Which strain along [001] under uniaxial stress gives TiO2 (Pbcn) the minimum direct gap we want?

At which strain along [001] under uniaxial stress does the minimum direct gap of TiO2 (Pbcn) reach 2.74 eV, within 0.01 eV? I answer this with PBEsol calculations in the unnamed plane-wave code. For this exercise, runs are possible at -0.5, 0, +0.5 and +1 % only.

The first calculation is at +0.5 %. It gives 2.69 eV. I am below the target and do not yet know in which direction to go. At 0 % I get 2.72 eV.

The linear estimate from the last two runs is about -0.33 %. I use -0.5 %, the nearest available setting, which gives 2.74 eV. Close enough: the search finishes here, after three runs in total.